For Ga2SbP (P-4m2), we look for the share of Ga replaced by In that gives a mean nearest-neighbour distance of 2.5722 Å within 0.0090 Å. Each run is a calculation with SevenNet-l3i5 in SevenNet 0.13.0. Runs are available at 0, 25, 50, 75 and 100 % and at no other settings.

Starting at 25 %, the value comes out as 2.5103 Å. Too low so far. To find out which way the value moves, we try 75 % and obtain 2.5713 Å. With this value the target of 2.5722 Å is met within the tolerance, and the search is finished.